Among 9 crystals that contain lanthanum, a crystal with a longitudinal speed of sound of 5.420 km/s, within 0.080 km/s, is sought. Calculations with PW91 in SIESTA are carried out for one candidate after another.

Below, the mean atomic mass, already known for every candidate, is listed.

| candidate | mean atomic mass (u) |
|---|---|
| LaS (rock salt) | 85 |
| LaGa2 (P6/mmm) | 93 |
| LaP (rock salt) | 85 |
| LaAg (CsCl type) | 123 |
| LiLaAg2 (P4/mmm) | 90 |
| LaH2 (fluorite) | 47 |
| LaZnPt2 (P4/mmm) | 149 |
| LaN (rock salt) | 76 |
| LaO (rock salt) | 77 |

A trend known from earlier results for crystals that contain lanthanum was used: a higher mean atomic mass mostly goes with a lower longitudinal speed of sound.

The search begins with LaS, which gives 4.935 km/s. Since the value is too low, a candidate with a lower mean atomic mass is chosen. LaN (76 u) gives 5.692 km/s. A straight line through the last two results puts the target at a mean atomic mass of about 79 u. Of the remaining candidates, LaO comes closest with 77 u, and it gives 5.365 km/s. The target of 5.420 km/s is matched within the tolerance by this crystal, and the search was closed after three runs.